This brief looks among 9 crystals of space group Ama2 that contain sulfur for one with a band gap of 1.05 eV, with a tolerance of 0.08 eV. Runs use r2SCAN in VASP, one candidate at a time. Earlier calculations supply the following formation energies for the candidates.

| candidate | formation energy (eV/atom) |
|---|---|
| ZnIn2S4 | -0.8058 |
| Ga4TeSeS2 | -0.4276 |
| ZnAg2SnS4 | -0.4714 |
| LiHS | -0.8927 |
| CuAg2AsS4 | -0.0984 |
| Mg2AlAgS4 | -1.2577 |
| Ga2HgS4 | -0.6212 |
| CdAg2SnSe2S2 | -0.3330 |
| GaCuHg2S4 | -0.4404 |

Within crystals of space group Ama2 that contain sulfur, earlier results link a higher formation energy to a smaller band gap in most cases. I let this steer the search.

The search begins with CuAg2AsS4, with a band gap of 0.00 eV.

The result is below the target. Next is Ga4TeSeS2, whose formation energy is lower at -0.4276 eV/atom. It gives 0.36 eV.

That is too low, so I turn to a crystal with a lower formation energy: ZnAg2SnS4, at -0.4714 eV/atom. It gives 0.46 eV.

Below the target, so the next candidate should have a lower formation energy. Ga2HgS4, at -0.6212 eV/atom, gives 1.06 eV.

This crystal fits the requirement. Search complete.